This section determines the number of layers at which the band gap of CaCdI4 (P2/m) reaches 2.535 eV, within 0.005 eV. The answer is obtained from PBE+D3 calculations in SIESTA. The calculations used structures previously relaxed with PBE+D3(BJ). The available runs are restricted to the settings 1, 2, 3 and 4 layers.

The first run, at 4 layers, gives 2.429 eV. Because the initial run was made at the extreme setting and its value was too low, the search could continue in one direction only. At 3 layers the value is 2.444 eV. The last step moved in the right direction but not far enough. The next run, at 2 layers, goes further and gives 2.466 eV. The last step brought the result closer without reaching the target. A further step to 1 layer gives 2.536 eV. With this result the target of 2.535 eV is met within the tolerance, and the search ends.